# Which biaxial strain in the (001) plane gives Ge3P2N2 (Pm) the in-plane stress we want?

The task is to find the biaxial strain in the (001) plane at which Ge3P2N2 (Pm) has an in-plane stress of -3.0 GPa, within 0.3 GPa. I use PBE in VASP 6.6.1 for the calculations. I can only run the calculations at -2, -1, +1 and +2 %, so the answer must be picked from these settings.

I start at -2 % and get -3.6 GPa.

The current result is too low. I use the fact that more stretching needs more tensile stress to choose the side, and run -1 %. The result is -1.9 GPa.

No setting reaches the target within the tolerance. The neighbouring settings -2 % and -1 % give results on either side of -3.0 GPa, but neither is close enough. The closest is -2 %, with -3.6 GPa. A straight line between the two results reaches -3.0 GPa at about -1.6 %.